## Finding the pressure that gives CuSn (NiAs type) a desired basal-plane Drude plasma energy

Calculations with PBEsol in the unnamed plane-wave code are used to determine the pressure at which CuSn (NiAs type) reaches a basal-plane Drude plasma energy of 8.674 eV, allowing a deviation of 0.008 eV. Calculations are available only at 0, 2, 4 and 6 GPa, so the answer can be given only in terms of these settings.

Starting at 0 GPa, the first run returns 8.555 eV. With the first run at one end of the range producing a value that was too low, only settings lying on one side were left to examine. Of these, 4 GPa came next, and the result was 8.678 eV. No further calculation is required, as this result already lies within the tolerance.